## Which of the crystals that contain zinc has the wanted maximum zone-centre phonon frequency without LO shift

Question: which of 11 crystals that contain zinc has a maximum zone-centre phonon frequency without LO shift of 848.78 cm⁻¹, within 10.00 cm⁻¹? Method: SevenNet-l3i5 in SevenNet, one candidate per run. Known values of mean atomic mass for the candidates:

```
candidate      structure  mean atomic mass (u)
Mg3Zn4CdO8            Pm                 35.93
LaZn2B            P6_222                 70.12
HfZnF6             Fm-3m                 44.73
Ba3ZnP2O          P4/mmm                 79.33
Li2ZnGeSe2S2        Fmm2                 46.74
Mg2Zn2OF6           Pmmn                 28.12
Zn4SiGeO8            I-4                 35.02
MgZnAgGe           F-43m                 67.55
BaZn4Si3          P4/mmm                 60.39
ZnGeSeC       I2_12_12_1                 57.25
ZnCdCuO3            P3m1                 48.22
```

Among crystals that contain zinc, those with a higher mean atomic mass mostly have a lower maximum zone-centre phonon frequency without LO shift. The search uses this as a guide. The first candidate is ZnGeSeC. Its maximum zone-centre phonon frequency without LO shift comes out at 600.30 cm⁻¹. The result is below the target. The next candidate should have a lower mean atomic mass. Zn4SiGeO8, at 35.02 u, gives 849.75 cm⁻¹. The crystal meets the target. No further candidates are needed.